**Finding the thickness of a film with (010) faces that gives Al4RuMo (Cmmm) a chosen density of states near the Fermi level**

Problem: find the thickness of a film with (010) faces for which the calculated density of states near the Fermi level of Al4RuMo (Cmmm) lies within 0.02 states/eV per atom of 0.17 states/eV per atom. Method: PBEsol, in VASP. Only the following settings are available for runs: 4.2, 8.5, 12.7 and 16.9 Å.

The first run, at 8.5 Å, gives 0.28 states/eV per atom. The first value lies above the target. To learn which way to move, we add a run at 16.9 Å, giving 0.64 states/eV per atom. We moved away from the target, so the next run is at 4.2 Å, on the opposite side. It gives 0.16 states/eV per atom. That is within the tolerance, and the search is complete.